# PdTe2 (CdI2 type): biaxial strain in the (0001) plane required for a target Fermi velocity

The question is at which biaxial strain in the (0001) plane the Fermi velocity of PdTe2 (CdI2 type) reaches 6.945 ×10⁵ m/s, within 0.020 ×10⁵ m/s. Calculations with PBE in Elk answer it. The crystal structures had been relaxed beforehand with PBEsol. No settings other than -0.8, 0, +0.8 and +1.6 % were accessible to the calculations.

The initial run at −0.8 % yields 7.162 ×10⁵ m/s. The first run, at the extreme end of the available settings, gives a value above the target, so only the settings on one side remain. The next is 0 %, which gives 7.060 ×10⁵ m/s. A straight line through the last two runs reaches the target at about +0.90 %. The nearest available setting, +0.8 %, gives 6.947 ×10⁵ m/s. The result meets the target of 6.945 ×10⁵ m/s within the tolerance, so the search stops here.